### Finding the right biaxial strain in the (110) plane for a chosen volume per atom in InP (zinc blende)

We look for the biaxial strain in the (110) plane that gives InP (zinc blende) a volume per atom of 25.27 Å³, within 0.07 Å³. Each run is a vdW-DF-cx calculation in VASP 6.6.1. Runs were possible at a fixed set of settings only. These were -2, -1, 0, +1 and +2 %.

A first calculation at 0 % gives 25.63 Å³.

The current value is too high. Here the physics helps, since stretching a crystal usually gives it more volume. The next setting is therefore -1 %. It gives 25.30 Å³. The value is within the tolerance. No further runs are needed.